**Matching a desired surface energy within a set of films with (001) faces**

Suppose we need a crystal with a surface energy of 1.44 J/m², within 0.04 J/m², from a set of 11 films with (001) faces. Calculations with rigid-ion Morse in LAMMPS 22 Jul 2025 are done for one candidate after another. For each candidate the mean nearest-neighbour distance is already known from earlier calculations. These values are collected below.

| candidate | crystal structure | film | mean nearest-neighbour distance (Å) |
|---|---|---|---|
| ZnSn2O5(001) | Cmcm | 5.1 Å | 1.9362 |
| Sc2SnO5(001) | Cmcm | 10.4 Å | 2.0065 |
| LiScO2(001) | P4_12_12 | 8.2 Å | 1.9786 |
| MgSnO3(001) | C2/m | 18.1 Å | 1.9775 |
| MgGeO3(001) | C2/m | 17.2 Å | 1.7688 |
| ZrO2(001) | Pnma | 4.8 Å | 2.0450 |
| CaSnO3(001) | Pnma | 8.4 Å | 2.0744 |
| ScAlO3(001) | C2/m | 6.4 Å | 1.8972 |
| Ba2ZrO4(001) | I4/mmm | 6.7 Å | 2.3365 |
| MgO(001) | rock salt | 4.3 Å | 2.1206 |
| Si2SnO6(001) | C2/c | 10.2 Å | 1.6647 |

Since earlier results for films with (001) faces show that a larger mean nearest-neighbour distance mostly goes with a lower surface energy, this trend serves as a guide in the search.

A first calculation for MgSnO3(001) yields a surface energy of 1.06 J/m². The result is too low. Following the rule of thumb, we pick MgGeO3(001), which has a smaller mean nearest-neighbour distance of 1.7688 Å, and obtain 1.34 J/m². A linear estimate from the last two results suggests a mean nearest-neighbour distance near 1.6943 Å. The closest remaining candidate is Si2SnO6(001), at 1.6647 Å, which yields 2.21 J/m². Here the search comes to an end without success. According to the guiding rule and the values computed so far, the wanted crystal should have a mean nearest-neighbour distance from 1.6647 Å to 1.7688 Å, but no untried candidate lies in that range. The nearest result was that of MgGeO3(001), 1.34 J/m².